Which of the crystals that contain indium has the wanted maximum zone-centre phonon frequency without LO shift

Which of 11 crystals that contain indium has a maximum zone-centre phonon frequency without LO shift of 571.94 cm⁻¹, within 20.00 cm⁻¹? The maximum zone-centre phonon frequency without LO shift is calculated for one candidate at a time with SevenNet-l3i5 in SevenNet 0.13.0. Earlier calculations give the bulk modulus of every candidate. These values are collected in the following table.

| candidate | bulk modulus (GPa) |
|---|---|
| Sc3In5N8 (P-4) | 126 |
| In2SbP (R-3m) | 59 |
| MgIn2GeO6 (R3) | 143 |
| In4PClO4 (C2/m) | 67 |
| InCuAu (Cmcm) | 97 |
| YAlInN3 (P2_1) | 139 |
| LuAlIn2O6 (R3) | 159 |
| AlInCu2Se4 (P-3m1) | 52 |
| GaIn4As4P (R3m) | 51 |
| GaInBiAs (P3m1) | 37 |
| Na3Ga2In3N6 (P-6) | 64 |

The choice is guided by a trend seen in earlier results for crystals that contain indium. In these, the maximum zone-centre phonon frequency without LO shift is mostly higher where the bulk modulus is higher.

The first candidate is In2SbP. Its maximum zone-centre phonon frequency without LO shift comes out as 157.44 cm⁻¹. The next candidate, MgIn2GeO6, has a higher bulk modulus of 143 GPa, since the last result was too low. It gives 625.46 cm⁻¹. A linear estimate gives a bulk modulus of about 133 GPa for the target. Of the candidates left, YAlInN3 lies closest, at 139 GPa. It gives 685.78 cm⁻¹. With YAlInN3, the search moves away from the target. The bulk modulus clearly does not account for everything. We proceed nonetheless. Since the value is too high, the next candidate should have a lower bulk modulus. For Sc3In5N8 (126 GPa), the result is 588.92 cm⁻¹. This meets the target of 571.94 cm⁻¹ within the tolerance. The crystal sought has been found after four runs.